Which of the crystals of space group I4/mmm has the wanted minimum direct gap

Here is how I searched 10 crystals of space group I4/mmm for a minimum direct gap of 0.67 eV, within 0.05 eV. The runs used r2SCAN+rVV10 in VASP 6.6.1, one candidate at a time. Before these runs, the structures were relaxed with a different method, r2SCAN. The table lists the mean atomic mass of each candidate. These values were known beforehand.

```json
[
  {"candidate": "Sr4P2O", "mean atomic mass (u)": 61.2},
  {"candidate": "Sn4PbTe5", "mean atomic mass (u)": 132.0},
  {"candidate": "MgCu2S2", "mean atomic mass (u)": 43.1},
  {"candidate": "Ca4CI4", "mean atomic mass (u)": 75.5},
  {"candidate": "Pb3Te2S", "mean atomic mass (u)": 151.5},
  {"candidate": "BaCu2S2", "mean atomic mass (u)": 65.7},
  {"candidate": "CdPb2SeS2", "mean atomic mass (u)": 111.7},
  {"candidate": "Cs5Sr2Bi3", "mean atomic mass (u)": 146.7},
  {"candidate": "Ba2SnO4", "mean atomic mass (u)": 65.3},
  {"candidate": "Nb2O5", "mean atomic mass (u)": 38.0}
]
```

The choice follows a trend seen for crystals of space group I4/mmm: where the mean atomic mass is higher, the minimum direct gap is mostly smaller.

Nb2O5 came first, with a result of 1.42 eV. Too high. Next was BaCu2S2, with a higher mean atomic mass of 65.7 u. The result was 0.71 eV. This one fits, so I stopped here.